Finding the pressure that gives GaAl3N4 (Pm-3m) a chosen maximum zone-centre phonon frequency without LO shift

The aim is to find the pressure at which GaAl3N4 (Pm-3m) has a maximum zone-centre phonon frequency without LO shift of 710.26 cm⁻¹, within 3.00 cm⁻¹. The runs were made with revPBE in VASP. Only the settings 0, 4, 8 and 16 GPa are available for runs.

The result of the first run, at 0 GPa, is 653.15 cm⁻¹.

A result below the target from the first run, made at an extreme setting, leaves only one side of the range to explore. The search therefore moves to 8 GPa, where the value is 683.32 cm⁻¹.

Drawing a straight line through the two latest points puts the target at roughly 15.1 GPa. At 16 GPa, the nearest available setting, the result is 711.96 cm⁻¹.

This is close enough to the target to fall within the tolerance, and the search finishes with three runs.